Calculations with PBE+D3(BJ) in VASP determine at which pressure the maximum zone-centre phonon frequency without LO shift of Sb2Te2S (R3m) comes to 212.6 cm⁻¹ within 0.8 cm⁻¹. The available settings are limited to 0, 1.5, 3 and 6 GPa.

At 6 GPa, the first calculation yields 227.1 cm⁻¹. The result at the extreme setting exceeds the target, which leaves settings on a single side. Of these, 1.5 GPa is the next to run, and it returns 214.1 cm⁻¹. We extend the step to 0 GPa, since the last change is in the right direction but insufficient. The result is 210.1 cm⁻¹. None of the available settings gives a result within the tolerance. The results for the neighbours 0 GPa and 1.5 GPa enclose the target of 212.6 cm⁻¹, and 1.5 GPa lies nearest with 214.1 cm⁻¹. Interpolating linearly between them gives roughly 0.9 GPa for the target.